## Ionisation energy of MoS2 (P6_3/mmc) as a function of number of layers

Here the ionisation energy of MoS2 (P6_3/mmc) should come out at 5.40 eV, within 0.03 eV. The unknown is the number of layers. We search for it with r2SCAN+rVV10 runs in VASP 6.6.1. Before these calculations, each crystal structure had been relaxed with PBE+D3(BJ). Runs are only possible at 1, 2, 3 and 5 layers.

To begin, we take 1 layer. This yields 6.13 eV. The first setting was the outermost one available. Its value was too high. So the remaining choices all lie on one side. We try 3 layers next and obtain 5.50 eV. That step went the right way but not far enough. We go further, to 5 layers. This gives 5.42 eV. That lies within the tolerance. The search is complete after three runs.

Here are all the runs from this section, listed in the order they were made.

```
layers	ionisation energy (eV)
1	6.13
3	5.50
5	5.42
```